# Screening of crystals that contain zinc by volume per atom

A crystal with a volume per atom of 17.3 Å³ (tolerance 0.5 Å³) is sought among 8 crystals that contain zinc. Each candidate is calculated in turn, using PBE in VASP 6.6.1.

Already available for all candidates is the mean atomic mass:

```
candidate      structure  mean atomic mass (u)
Zn2SeO              P3m1                    56
ZrZn4SiGeSnN8         P1                    43
ZnAl4Pd             I422                    47
ZrTiZn2O6             R3                    37
MgZnCd2Se2S2        Fmm2                    67
ZnF2            fluorite                    34
LiLa2ZnGa2         P-6m2                    82
Tb2Zn2Fe5           R-3m                    81
```

In earlier results for crystals that contain zinc, the volume per atom is mostly larger where the mean atomic mass is higher. This was taken as a guide for the search among crystals that contain zinc. First run, LiLa2ZnGa2: volume per atom 24.1 Å³. Since the result is too high, Zn2SeO follows, its mean atomic mass being lower at 56 u. It gives 17.6 Å³. This result meets the target of 17.3 Å³, so the crystal sought has been found, after two runs.